## Matching a target band gap among crystals that contain cadmium

The question is which of 10 crystals that contain cadmium has a band gap of 1.07 eV, to within 0.06 eV. We answer it with r2SCAN+D3(BJ) calculations in GPAW 26.7.0, one candidate at a time. Before these calculations, the crystal structures are relaxed with PBE. We list the known mean atomic mass of all candidates below.

| candidate | mean atomic mass (u) |
|---|---|
| Zn3CdSe4 (P-43m) | 78.1 |
| Cd2HgTe3 (P3m1) | 134.7 |
| CdAg2Pb (Pmm2) | 133.8 |
| In2CdO4 (spinel) | 58.0 |
| CdGeBiN (P3m1) | 102.0 |
| Li2ZnCdP2 (P-4m2) | 42.3 |
| MgZn2CdO4 (Amm2) | 41.4 |
| Cd2AsCl (P3m1) | 83.8 |
| Mg2Cd2TeS3 (P3m1) | 62.2 |
| MgZn2CdO4 (Pm) | 41.4 |

Among crystals that contain cadmium, a higher mean atomic mass mostly goes with a smaller band gap in earlier results. We use this trend to choose the next candidate. The search begins with Cd2HgTe3, which yields 0.41 eV. The value falls short of the target, and we choose CdGeBiN, whose mean atomic mass is lower at 102.0 u. It gives 0.00 eV. Contrary to the rule of thumb, CdGeBiN lands further from the target, which shows that mean atomic mass is not all that counts. The search goes on. Being below the target, this points to a crystal with a lower mean atomic mass, and MgZn2CdO4 (Amm2), at 41.4 u, yields 1.11 eV. This crystal meets the requirement, and no further candidates need checking.